The task is to find the biaxial strain in the (0001) plane at which Zr3Mo2N5 (R-3m) has a volume per atom of 11.133 Å³, within 0.009 Å³. I use PET-MAD-S 1.6 calculations in UPET for it. Keep in mind that the setup allows -1.5, -1, -0.5 and 0 % and nothing else.

The first run, at −0.5 %, gives 11.245 Å³. The value so far is too high. Since stretching a crystal usually gives it more volume, I move to −1 %, which gives 11.187 Å³. Going by a straight line through the last two points, the target lies at about −1.47 %. So I take −1.5 %, the nearest setting, which gives 11.129 Å³. It falls within the tolerance, which ends the search after three runs.

The table below lists all the runs I describe above, in the order I ran them.

```
strain (%)  volume per atom (Å³)
−0.5                      11.245
−1                        11.187
−1.5                      11.129
```